## Searching crystals of space group F-43m for a target degree of spin polarisation near the Fermi level

One candidate at a time, PBEsol calculations in GPAW give the degree of spin polarisation near the Fermi level of 9 crystals of space group F-43m, with the aim of reaching 44.24 % within 3.00 %.

The table below gives the known mean atomic mass of each candidate.

| candidate | mean atomic mass (u) |
|---|---|
| CaHfFe4 | 73.7 |
| SrTiCuH6 | 22.8 |
| AlCoAgPt | 97.2 |
| MnAgPtPb | 141.3 |
| TaCo4W | 100.1 |
| NaLaTaFeO6 | 49.5 |
| AlCoCuRu | 62.6 |
| TaNbMn4 | 82.3 |
| MnNiRhSi | 61.2 |

Since earlier results for crystals of space group F-43m show that those with a higher mean atomic mass mostly have a lower degree of spin polarisation near the Fermi level, the mean atomic mass of each candidate offered a guide to where its degree of spin polarisation near the Fermi level would lie. The first result is that of SrTiCuH6: 85.22 %. With the value too high, a candidate with a higher mean atomic mass follows. AlCoCuRu, whose mean atomic mass is 62.6 u, gives 43.35 %. The crystal therefore meets the condition, and no further candidates need to be checked.